At which share of Si replaced by Ge does the Young's modulus of SiPbC2 (P3m1) reach 222.2 GPa, within 1.0 GPa? Calculations with PBE in the unnamed code answer this. Calculations can be run only at the settings 0, 33.3, 66.7 and 100 %, so the answer has to be taken from among these values.

The result of the first run, at 100 %, is 206.5 GPa. The search began at the edge of the available settings, where the result came out too low. This leaves one direction open, and the run with 33.3 % gives 219.2 GPa. Moving on in the same direction, the next run at 0 % gives 225.9 GPa. The search ends without a match. The target, 222.2 GPa, lies between the results of the neighbouring settings 0 % and 33.3 %, and both miss it by more than the tolerance. The nearest is 33.3 % at 219.2 GPa, and linear interpolation places the target near 18 %.

The table below lists every run described above, in the order in which it was made.

```
share replaced (%)  Young's modulus (GPa)
100                                 206.5
33.3                                219.2
0                                   225.9
```